Finding the strain along [001] under uniaxial stress that gives SbO2 (C2/c) the wanted density

For SbO2 (C2/c), the task is to tune the strain along [001] under uniaxial stress until the density is 6.28 g/cm³ to within 0.01 g/cm³. The calculations were done with PET-OMat-S in UPET 0.3.1. For reference, the setup only allows runs at -0.8, 0, +0.8 and +1.6 %.

Starting at 0 %, the result is 6.33 g/cm³.

As the value is too high and stretching a crystal usually lowers its density, the search shifts to +1.6 %. That run gave 6.25 g/cm³.

Drawing a straight line through the last two results puts the target at roughly +1.00 %. The closest available setting, +0.8 %, gives 6.28 g/cm³.

That sits within the tolerance of the target, so no further runs are needed. Total: three runs.